Ti2SiC (Pmm2): density as a function of biaxial strain in the (001) plane

The aim was to find the biaxial strain in the (001) plane at which the density of Ti2SiC (Pmm2) reached 4.144 g/cm³, within 0.005 g/cm³. This was determined by calculations with MACE-MPA-0 in MACE. No settings other than 0, +0.8, +1.6 and +2.4 % could be used for the runs.

A first calculation was carried out at +0.8 % and gave 4.178 g/cm³. The current value was too high, and because stretching a crystal usually lowers its density, the search turned to the side this implied. At +2.4 % the result was 4.108 g/cm³. From a linear estimate based on the last two runs, the target was expected at about +1.58 %. The next run, at +1.6 %, gave 4.142 g/cm³. The value was within the tolerance, so the search concluded after three runs.

The table below lists each of these runs in the order in which it was performed.

| strain (%) | density (g/cm³) |
|---|---|
| 0.8 | 4.178 |
| 2.4 | 4.108 |
| 1.6 | 4.142 |